## Finding the share of Ti replaced by Hf that gives TiAg (P4/nmm) the wanted distance to the site's neighbours

Using PBEsol in VASP, we look for the share of Ti replaced by Hf at which TiAg (P4/nmm) reaches a distance to the site's neighbours of 2.907 Å, allowing 0.003 Å either way. Runs can only be done at the following settings: 0, 6.25, 12.5 and 25 %.

At 12.5 %, the first calculation gives 2.889 Å. That is too low, and from one run we cannot tell which way to go, so the second run is at 25 %. It gives 2.906 Å. The target of 2.907 Å is met within the tolerance, and the search ends here.